Here the task is to find the pressure that brings the mean nearest-neighbour distance of AlInCdTe4 (I-4) to 2.649 Å, with a tolerance of 0.002 Å. The runs are done with PBEsol in GPAW 26.7.0. I can only run the calculation at 0, 1, 2 and 3 GPa, so I will restrict the search to these settings.

Starting at 0 GPa, I find 2.685 Å.

So far the result is too high, and I know that pressure usually brings the atoms closer together. That points me to 2 GPa. It gives 2.659 Å.

The linear estimate from the last two runs is about 2.8 GPa. The nearest setting I can use is 3 GPa, and there I obtain 2.648 Å.

The result lies within the tolerance of the target, so I am done after three runs.

The table below lists all the runs I have just described, in the order in which I made them.

\begin{tabular}{lr}
\hline
pressure (GPa) & mean nearest-neighbour distance (Å) \\
\hline
0 & 2.685 \\
2 & 2.659 \\
3 & 2.648 \\
\hline
\end{tabular}